Calculations with PBEsol in VASP 6.6.1 were used to locate the thickness of a film with (0001) faces at which the density of states near the Fermi level of Zr (P6/mmm) came to 1.093 states/eV per atom, within 0.020 states/eV per atom. Only the settings 5.2, 8.3, 11.4 and 14.5 Å were available for the calculations.

The search began at 8.3 Å, which gave 1.373 states/eV per atom. The result exceeded the target. Since one run could not indicate the direction, a further run followed at 5.2 Å, which gave 1.518 states/eV per atom. The result moved further from the target, and the search turned to the other side, at 14.5 Å, which gave 1.101 states/eV per atom. This met the target of 1.093 states/eV per atom within the tolerance, completing the search after three runs.